Exercise: which of 12 crystals that contain hafnium has an effective electron mass of 0.80 mₑ, within 0.03 mₑ? The effective electron mass is calculated with WC in Quantum ESPRESSO 7.5, one candidate at a time. Structures: relaxed with PBE before the calculations reported here. Start from minimum direct gap, known for each candidate from earlier calculations.

| candidate | structure | minimum direct gap (eV) |
|---|---|---|
| ZrHfO4 | P-4m2 | 4.29 |
| KHf2BiO6 | C2/m | 3.21 |
| ZrHf3O8 | P-4m2 | 4.35 |
| Hf3TiS8 | P-4m2 | 0.33 |
| Ba2HfTiO6 | Amm2 | 3.14 |
| HfSi2SnO8 | I-4m2 | 2.51 |
| ZrHfGe2O8 | I-4 | 3.89 |
| HfAl2PbO6 | Imm2 | 3.32 |
| Ba2HfTiO6 | Fm-3m | 2.40 |
| ZrHf3O8 | C222 | 4.27 |
| ZrHfS4 | P-4m2 | 0.80 |
| HfGePb2N4 | Cm | 2.25 |

Earlier results for crystals that contain hafnium show minimum direct gap and effective electron mass mostly rising together: a larger minimum direct gap, a larger effective electron mass. The next candidate is chosen accordingly.

1. First, ZrHfS4. Its effective electron mass comes out as 0.50 mₑ.
2. This is too low, so a crystal with a larger minimum direct gap comes next: HfGePb2N4, with a minimum direct gap of 2.25 eV. It gives 0.53 mₑ.
3. Since the value is too low, HfAl2PbO6 follows, its minimum direct gap being larger at 3.32 eV. It yields 1.12 mₑ.
4. Linear estimate from the last two results: a minimum direct gap of about 2.74 eV. The closest remaining candidate is HfSi2SnO8, at 2.51 eV. It gives 0.41 mₑ.
5. By a straight line through the last two points, the target needs a minimum direct gap near 2.95 eV. Ba2HfTiO6 (Amm2), with 3.14 eV, is closest among the rest and yields 0.78 mₑ.

This crystal meets the tolerance and ends the search.